There are 10 crystals of space group R3m that contain oxygen to choose from. We look for one with a longitudinal speed of sound of 5.870 km/s, within 0.080 km/s. The longitudinal speed of sound is calculated with MACE-MPA-0 in MACE, one candidate at a time. The volume per atom of each candidate was calculated earlier. The next table gives these values.

```
candidate	volume per atom (Å³)
Ga2CdO4	12.50
ScAlSb2O6	13.60
Zn5Cd2O7	13.62
LaInTeO	27.05
MgScGaO4	11.61
Sc3ZnGaCdO8	12.46
Sc3PO7	13.49
LuScO3	13.26
RbLiTaNbO6	13.49
MgScGa3CdO8	11.75
```

We know something about crystals of space group R3m that contain oxygen from earlier results. When their volume per atom rises, their longitudinal speed of sound mostly falls. So a candidate with a larger volume per atom likely has a lower longitudinal speed of sound.

The first candidate is Zn5Cd2O7. Its longitudinal speed of sound comes out as 5.145 km/s. The result is below the target. The next candidate should have a smaller volume per atom. We take MgScGaO4, whose volume per atom is 11.61 Å³. It gives 7.570 km/s. Draw a straight line through the last two points. It meets the target at a volume per atom of about 13.02 Å³. We take LuScO3, with 13.26 Å³, which gives 5.920 km/s. The tolerance is met. We have found the crystal we were looking for.